Calculations with PBEsol in VASP are used to determine the pressure at which Zr3HfO8 (R-3m) has a minimum direct gap of 3.76 eV, to within 0.01 eV. It should be kept in mind that the calculations were restricted to 0, 5, 10 and 20 GPa.

The first run, at 0 GPa, gives 3.70 eV. With the extreme setting already giving too low a value, the search can only proceed in one direction. The next run therefore uses 10 GPa, and the value it gives is 3.82 eV. From a linear estimate based on the last two runs, the target should lie near 5.0 GPa. A run at the nearest available setting, 5 GPa, gives 3.76 eV. This meets the target of 3.76 eV within the tolerance, which concludes the search after three runs.

Taken together, the runs described above are shown in the table that follows, in the order they were completed.

| pressure (GPa) | minimum direct gap (eV) |
|---|---|
| 0 | 3.70 |
| 10 | 3.82 |
| 5 | 3.76 |